A volume per atom of 13.448 Å³, within 0.030 Å³, was sought for Si2GeO6 (C2) by varying the biaxial strain in the (001) plane. All runs were performed with r2SCAN in VASP. No settings other than 0, +0.8, +1.6 and +2.4 % can be used in the calculations.

At 0 %, the first calculation yielded 12.946 Å³.

The result up to this point was too low. This, together with the fact that stretching a crystal usually gives it more volume, led to +0.8 % being calculated next, and 13.117 Å³ was obtained.

By a linear estimate, the target is reached at about +2.35 %. The run at the nearest setting, +2.4 %, yielded 13.458 Å³.

The value agrees with the target of 13.448 Å³ within the tolerance, and the search was therefore stopped after three runs.